Among 17 crystals of three elements, one with a maximum zone-centre phonon frequency without LO shift of 660 cm⁻¹, within 20 cm⁻¹, is to be found. Candidates are calculated one at a time with HSE06 in the unnamed plane-wave code. Values of volume per atom from earlier calculations are given for each candidate in the table below.

\begin{tabular}{lr}
\hline
candidate & volume per atom (Å³) \\
\hline
Al3Ni2Ru (P-3m1) & 12.255 \\
Nb2Al3Pt (P6\_3/mmc) & 15.486 \\
Zr2N2O (I4/mmm) & 17.608 \\
CaCo2O6 (P-31m) & 11.245 \\
ZrSiO4 (I4\_1/amd) & 10.885 \\
CsSnBr3 (Pnma) & 38.500 \\
ZnSnAs2 (I-42d) & 25.516 \\
TaNb2Mo3 (P4/mmm) & 16.459 \\
BaSnO3 (cubic perovskite) & 14.002 \\
AlCuS2 (I-42d) & 18.675 \\
Ni6Cu2C (Fm-3m) & 10.320 \\
V3WSi2 (Fmm2) & 13.318 \\
NiCu4Sn (C2) & 13.216 \\
NbV2C (Cmcm) & 11.652 \\
HfTiC2 (R-3m) & 11.252 \\
Ti2CuRu (P4/mmm) & 14.315 \\
BeCu3O4 (P-43m) & 9.882 \\
\hline
\end{tabular}

Earlier results for crystals of three elements show that those with a larger volume per atom mostly have a lower maximum zone-centre phonon frequency without LO shift. This was used to guide the choice. First candidate: Al3Ni2Ru. Result: 365 cm⁻¹. The result is too low, so a crystal with a smaller volume per atom is taken next: Ni6Cu2C, with 10.320 Å³. It gives 652 cm⁻¹. The crystal sought has been found.